**Search for a target ionisation energy among films that contain germanium**

Among 10 films that contain germanium, a crystal is sought whose ionisation energy equals 8.2 eV, within 0.1 eV. Each candidate is calculated in turn with PBEsol in GPAW.

Earlier calculations give the mean nearest-neighbour distance of each candidate, as listed below.

```
candidate         crystal structure                    film  mean nearest-neighbour distance (Å)
MgGeO3(100)                    C2/m                  16.0 Å                                 1.87
Si2GeC(110)                   I-42d                   3.5 Å                                 1.94
GeSnTeS(11-20)                  R3m                   6.2 Å                                 2.56
Ge3Sn3Se4O8(001)                  –  8 Å, Se at the surface                                 2.03
Si3GeC2(110)                 C222_1                   4.5 Å                                 1.91
Ge2SeS(010)                      Cm                   3.8 Å                                 2.48
Ge2SnTe3(010)                    Cm                   8.5 Å                                 2.80
Ge2Sb2Te5(010)                   Cm                   6.0 Å                                 2.75
MgGeN2(11-20)                  R-3m                   5.9 Å                                 1.95
SiGeO4(001)                  P2_1/c                   4.7 Å                                 1.67
```

Earlier results for films that contain germanium show that those with a larger mean nearest-neighbour distance mostly have a lower ionisation energy, and this guides the choice.

1. The first candidate is MgGeO3(100), with a calculated ionisation energy of 6.6 eV.
2. This is too low, so a crystal with a smaller mean nearest-neighbour distance comes next: SiGeO4(001), whose mean nearest-neighbour distance is 1.67 Å. It gives 8.2 eV.

In total two runs were needed to find the crystal that was looked for.